Selecting from crystals of space group R3 by volume per atom

The goal is a volume per atom of 11.01 Å³, within 0.70 Å³. We test 11 crystals of space group R3 one by one, using WC in SIESTA 5.4.2.

For each candidate, the known mean atomic mass is given below.

```
candidate  mean atomic mass (u)
ScAlIn2O6                 39.76
Al2GaInO6                 33.45
ScGa2InO6                 39.52
NaNb2AgO6                 41.27
ZnCd5Se6                  91.77
ZnCd5S6                   68.32
Ag6AsPO6                  60.65
TiZn2GeO6                 34.73
ZnCd5Te6                 116.09
Al3GaSe6                  62.45
AlFeBi2O6                 59.68
```

The choice follows a trend from earlier results for crystals of space group R3: where the mean atomic mass is higher, the volume per atom is mostly larger.

For ZnCd5Se6, the first candidate, the volume per atom is 27.43 Å³. Too high, so a crystal with a lower mean atomic mass is tried: ScAlIn2O6, at 39.76 u, which gives 11.46 Å³. It meets the target within the tolerance. The search ends after two runs.